Films with (11-20) faces: locating a crystal with a prescribed surface energy

We searched 14 films with (11-20) faces for a crystal whose surface energy equals 1.182 J/m² to within 0.090 J/m², calculating one candidate at a time with SevenNet-l3i5 in SevenNet.

The mean nearest-neighbour distance of each candidate, known from earlier calculations, is listed below.

```json
[
  {"candidate": "GaAlSb2(11-20)", "crystal structure": "P3m1", "film": "4.4 Å", "mean nearest-neighbour distance (Å)": 2.64},
  {"candidate": "HfTiCN(11-20)", "crystal structure": "R3m", "film": "6.3 Å", "mean nearest-neighbour distance (Å)": 2.03},
  {"candidate": "Al4CoAg(11-20)", "crystal structure": "R-3m", "film": "8.3 Å", "mean nearest-neighbour distance (Å)": 2.41},
  {"candidate": "Ta2AsP(11-20)", "crystal structure": "P-6m2", "film": "5.0 Å", "mean nearest-neighbour distance (Å)": 2.54},
  {"candidate": "TaN(11-20)", "crystal structure": "WC type", "film": "8.8 Å", "mean nearest-neighbour distance (Å)": 2.16},
  {"candidate": "Al3Ir(11-20)", "crystal structure": "R-3m", "film": "8.6 Å", "mean nearest-neighbour distance (Å)": 2.53},
  {"candidate": "Ga5BiSb4(11-20)", "crystal structure": "R3m", "film": "4.4 Å", "mean nearest-neighbour distance (Å)": 2.66},
  {"candidate": "ZnCdTeSe(11-20)", "crystal structure": "R3m", "film": "8.8 Å", "mean nearest-neighbour distance (Å)": 2.55},
  {"candidate": "Pd2TeSe(11-20)", "crystal structure": "P-6m2", "film": "8.1 Å", "mean nearest-neighbour distance (Å)": 2.60},
  {"candidate": "Pb2SeS(11-20)", "crystal structure": "R-3m", "film": "4.3 Å", "mean nearest-neighbour distance (Å)": 2.76},
  {"candidate": "GaSb(11-20)", "crystal structure": "wurtzite", "film": "6.5 Å", "mean nearest-neighbour distance (Å)": 2.64},
  {"candidate": "Zr2InC(11-20)", "crystal structure": "P6_3/mmc", "film": "6.7 Å", "mean nearest-neighbour distance (Å)": 2.38},
  {"candidate": "Al3NiCu(11-20)", "crystal structure": "P-3m1", "film": "4.1 Å", "mean nearest-neighbour distance (Å)": 2.44},
  {"candidate": "MgHgTeSe(11-20)", "crystal structure": "R3m", "film": "6.7 Å", "mean nearest-neighbour distance (Å)": 2.66}
]
```

Earlier results for films with (11-20) faces showed that those with a larger mean nearest-neighbour distance mostly had a lower surface energy. This guided the choice of candidates.

1. Starting with Ga5BiSb4(11-20), we obtained 0.345 J/m².
2. As the last result was too low, the search moved to a smaller mean nearest-neighbour distance and took Al3NiCu(11-20) (2.44 Å), giving 1.342 J/m².
3. The straight line through the previous two results reached the target at a mean nearest-neighbour distance of about 2.48 Å. Among those left, Al3Ir(11-20) was nearest, at 2.53 Å, and its result was 1.182 J/m².

This crystal met the requirement, and the search ended after three runs.